The aim is to identify which of 13 crystals that contain nitrogen has a longitudinal speed of sound of 11.87 km/s, to within 0.20 km/s. The longitudinal speed of sound is calculated with PBE in VASP, one candidate at a time. Each candidate is listed below together with its mean atomic mass, which is already known.

| candidate | structure | mean atomic mass (u) |
|---|---|---|
| Al2B3PN4 | Imm2 | 17.3 |
| TiMoN2 | P6_3/mmc | 43.0 |
| GaIn2Sb2N | P3m1 | 92.8 |
| HgSiBiN | P3m1 | 112.9 |
| TaNbN2 | Pc | 75.5 |
| Y2InN3 | Immm | 55.8 |
| Sc3AlN4 | R-3m | 27.2 |
| NbN | rock salt | 53.5 |
| SrLiN | P4_2/mmc | 36.2 |
| Zr3HfN4 | Pm-3m | 63.5 |
| MgGeN2 | R3m | 31.2 |
| YSc2N3 | Immm | 36.8 |
| ScInN2 | R3m | 46.9 |

The choice of candidates draws on earlier results for crystals that contain nitrogen, which indicate that a higher mean atomic mass mostly goes together with a lower longitudinal speed of sound.

The search begins with Zr3HfN4, for which the calculation gives 7.21 km/s. To raise the result, a candidate with a lower mean atomic mass is selected, namely Sc3AlN4 (27.2 u). It yields 9.76 km/s. This value is too low, so a crystal with a lower mean atomic mass is considered next: Al2B3PN4, whose mean atomic mass is 17.3 u. It gives 11.89 km/s. The deviation from the target lies within the tolerance. This crystal is accordingly the one sought, found after three runs.